**Search over share of Zr replaced by Hf for a prescribed distance to the site's neighbours of Zr2As3P (Pm)**

Calculations with PBE in the unnamed code are carried out at several settings of share of Zr replaced by Hf in order to determine where the distance to the site's neighbours of Zr2As3P (Pm) reaches 2.8284 Å, within 0.0005 Å. Runs can be carried out at 0, 6.25, 12.5 and 25 % only.

Starting at 0 %, the value obtained is 2.8378 Å. With the first run placed at the limit of the range and its value above the target, the choice of direction is fixed. The workflow proceeds to 12.5 %, for which the result is 2.8272 Å. The target lies between the results at 0 % and 12.5 %, so the next run is made at 6.25 %, between the two. It gives 2.8285 Å. This value agrees with the target of 2.8284 Å within the tolerance, so no further run is required. From the runs on either side, the setting that gives exactly 2.8284 Å is estimated by interpolation to be about 6.73 %.

The following table records every run described above, in the order of execution.

<table>
<tr><th>share replaced (%)</th><th>mean distance to neighbours (Å)</th></tr>
<tr><td>0</td><td>2.8378</td></tr>
<tr><td>12.5</td><td>2.8272</td></tr>
<tr><td>6.25</td><td>2.8285</td></tr>
</table>